# Band gap across crystals that contain bromine: a screening study

Among 10 crystals that contain bromine, the search is for one with a band gap of 3.0 eV within 0.2 eV, using AM05 calculations in VASP, one candidate at a time. Earlier calculations give the formation energy of each candidate, as listed below.

```
candidate          formation energy (eV/atom)
NaBr (rock salt)                        -1.59
SrPbPBr (Pmm2)                          -0.76
Cs4Sn4Br5Cl7 (Pm)                       -1.33
NaBr (CsCl type)                        -1.45
CaPbPBr (Pmm2)                          -0.75
CsSnBr3 (Pnma)                          -1.25
NaBr (NiAs type)                        -1.53
NaBr (P6_3/mmc)                         -1.56
KBaI2Br (P4/mmm)                        -1.73
KCdI2Br (P4/mmm)                        -1.00
```

Guiding the choice is a trend seen in earlier results for crystals that contain bromine, where a higher formation energy mostly goes with a smaller band gap.

For KCdI2Br, the first candidate, the band gap comes out as 0.0 eV. This is too low, so a crystal with a lower formation energy is next: NaBr (rock salt), with -1.59 eV/atom. It gives 4.1 eV. From a linear estimate through the last two results, the target lies near a formation energy of -1.43 eV/atom. The closest remaining candidate is NaBr (CsCl type), at -1.45 eV/atom, which gives 3.0 eV. Thus the crystal being looked for is found after three runs.